## A search over biaxial strain in its plane for a given band gap in WSe2 (single layer)

We want to find the biaxial strain in its plane at which WSe2 (single layer) has a band gap of 1.520 eV, within 0.009 eV. The runs are done with r2SCAN, using GPAW. The calculations are limited to a fixed set of settings, namely -0.5, 0, +0.5 and +1 %, and no values in between are available.

We begin at 0 % and obtain 1.648 eV.

We are too high, but one run does not show which direction lowers the value. A second run at +0.5 % gives 1.584 eV.

From a linear estimate based on the last two runs, the target should lie near +1.00 %. The run at +1 %, as close as the settings allow, gives 1.524 eV.

This result is within the tolerance, so the search is finished.